# Which of the crystals that contain tellurium has the wanted longitudinal speed of sound

Which of 12 crystals that contain tellurium gives a longitudinal speed of sound of 4.425 km/s? We accept results within 0.080 km/s. Calculations use PET-MAD-S 1.6+D3(BJ) in UPET, one candidate at a time. Earlier calculations give the mean nearest-neighbour distance of each candidate. The table below lists them.

```
candidate       structure  mean nearest-neighbour distance (Å)
LiBiTeO6             Imma                                2.014
Mg2HgTe2Se           Imm2                                2.701
Mg5Te4S             I-4m2                                2.689
Sb4Te5Se             C2/m                                2.998
Mg4HgTe5             Imm2                                2.781
Mg2ZnCdTe4          P-4m2                                2.732
AlCdAgHgTe4           I-4                                2.691
Al2Cu2TeSeS2           P1                                2.341
AgInTe2             I-42d                                2.784
Ga3CuAsPTe2    I2_12_12_1                                2.447
Zn4Hg4Te5S3          P3m1                                2.556
Ga6Cu2As3PTe4        Fmm2                                2.464
```

Earlier results for crystals that contain tellurium show a trend. Those with a larger mean nearest-neighbour distance mostly have a lower longitudinal speed of sound. We use this to guide the choice.

The first candidate is Mg2ZnCdTe4. Its longitudinal speed of sound comes out as 3.565 km/s.

The result is below the target. The next candidate should have a smaller mean nearest-neighbour distance. We take Ga6Cu2As3PTe4, whose mean nearest-neighbour distance is 2.464 Å, and get 4.316 km/s.

The last two results suggest, by a straight line, a mean nearest-neighbour distance of about 2.425 Å. Among those left, Ga3CuAsPTe2 is nearest with 2.447 Å. It yields 4.423 km/s.

The result is close enough to the target. So this crystal is the one we wanted.